# Selecting among crystals of space group Cm that contain sulfur by band gap

Which of 15 crystals of space group Cm that contain sulfur has a band gap of 0.74 eV, within 0.06 eV? To answer this, the candidates are calculated one at a time with PBE in GPAW 26.7.0. The crystal structures had been relaxed with PBEsol before these calculations. For each candidate, the known mean atomic mass is listed below.

```
candidate      mean atomic mass (u)
Cs6ZnSnS6                      83.9
CdHgS2                         94.3
Mg5HgSe5S                      62.4
Mg5HgTeSe4S                    66.5
Cd3Hg3Te3Se2S                 126.0
ZnCd3HgS5                      76.3
LiLu4CuAg2S8                   77.7
Cd3Se2S                        87.9
Mg2ZnHgS4                      55.4
Cd6SeS5                        76.1
Zn3Cd3Te5S                    100.3
Ge2TeS                         76.2
Cd3TeSeS                       96.0
Sc2Sb2Te3S3                    81.2
Sc2GaInS6                      46.7
```

Among crystals of space group Cm that contain sulfur, the mean atomic mass and the band gap mostly move in opposite directions. So a higher mean atomic mass points to a smaller band gap. This guides the next choice.

The first calculation is for Cd6SeS5. Its band gap is 1.03 eV. This lies above the target. A crystal with a higher mean atomic mass is tried next: Cs6ZnSnS6, at 83.9 u. The result is 2.01 eV. The value for Cs6ZnSnS6 does not follow the rule of thumb. It moved away from the target. Other factors besides the mean atomic mass matter. The search continues. Since the result is too high, the next candidate has a higher mean atomic mass. Cd3Hg3Te3Se2S, with 126.0 u, gives 0.00 eV. This is too low. So the next candidate should have a lower mean atomic mass. It is Cd3TeSeS, with a mean atomic mass of 96.0 u. It gives 0.54 eV. On a straight line through the last two points, the target lies at a mean atomic mass of about 84.9 u. Cd3Se2S, with 87.9 u, is nearest among those left. Its result is 0.73 eV. This crystal is the one sought. The search took five runs.